At which strain along [0001] under uniaxial stress does the band gap of ZnHgSeS (R3m) come to 0.694 eV, within 0.004 eV? This was determined from r2SCAN calculations in GPAW. All structures were relaxed with PBEsol before these calculations were carried out. Apart from -1, 0, +1 and +2 %, no settings are accessible to the runs.

Starting at −1 %, the result is 0.749 eV.

The first run was made at an extreme of the available settings, and its result was too high. Only settings on one side therefore remain, so +1 % was tried next. This gave 0.697 eV.

The result is close enough to the target of 0.694 eV, and two runs were needed in total.